Among 12 crystals of space group Cmmm, a crystal with a density of 6.09 g/cm³ is sought, with a tolerance of 0.20 g/cm³. Each candidate is calculated in turn, using BLYP in VASP 6.6.1.

The mean atomic mass of each candidate is already known and listed below.

| candidate | mean atomic mass (u) |
|---|---|
| ZrTi3C4 | 35 |
| HfMo2N | 96 |
| HfW2N | 140 |
| ZrTa3C4 | 85 |
| HfWO4 | 71 |
| Zr3NbC4 | 52 |
| ZrHf3C4 | 84 |
| HfGeO4 | 53 |
| Zr3VC4 | 47 |
| HfTi2N | 72 |
| Zr3TaC4 | 63 |
| ZrNb3C4 | 52 |

Within crystals of space group Cmmm, earlier results show a trend. Those whose mean atomic mass is higher mostly have a density that is higher. This trend guides which candidate is taken next.

The first candidate, ZrNb3C4, gives 7.17 g/cm³.

Since the result lies above the target, a crystal with a lower mean atomic mass is taken next: Zr3VC4, at 47 u, which gives 6.20 g/cm³.

The result meets the target of 6.09 g/cm³ within the tolerance. This crystal is the one sought, and the search ends after two runs.